## Setting the bulk modulus of InAs (zinc blende) by adjusting the share of In replaced by Ga

The aim is to find the share of In replaced by Ga at which the bulk modulus of InAs (zinc blende) equals 71 GPa to within 1 GPa. I use r2SCAN calculations carried out with GPAW. Only the settings 0, 25, 50, 75 and 100 % could be computed, so the answer has to be chosen from among them.

A first calculation at 50 % results in 66 GPa. This is too low, and a single run does not show which direction to take, so I run a second calculation at 0 %. It gives 56 GPa. A linear estimate from the last two points gives about 75 %. I therefore run at 75 %, the nearest available setting, and get 71 GPa. This matches the target of 71 GPa within the tolerance, so I stopped the search after three runs.